We asked at which share of Si replaced by Ge the volume per atom of Si (diamond) reaches 22.51 Å³, to within 0.10 Å³, and answered this with PET-MAD-S 1.6 calculations in UPET. The setting can take only the values 0, 25, 62.5, 87.5 and 100 %, and no other values were available for the calculations.

Starting at 25 %, we obtain 20.76 Å³. This lies below the target. To learn in which direction the value changes, a second run was made at 0 %, giving 20.18 Å³. The change was in the wrong direction, so we tried 62.5 %, on the opposite side. This gives 21.76 Å³. Fitting a straight line to the last two points gives an estimate of about 92 %. The next run is at the nearest available setting, 87.5 %, and gives 22.54 Å³. This is within the tolerance, so the search is complete.